# The lattice parameter c of SiO2 (rutile) as a function of pressure

The study seeks the pressure at which SiO2 (rutile) has a lattice parameter c of 2.682 Å, within 0.001 Å. We run PBEsol in GPAW to find it. Runs are available at 0, 3, 6, 9 and 12 GPa and at no other setting.

A first calculation at 0 GPa gives 2.693 Å.

With the value too high, the study turns to the side that the physics favours, because pressure usually shortens the lattice parameters. It runs 6 GPa and obtains 2.683 Å. With this the search reaches 2.682 Å within the tolerance and stops.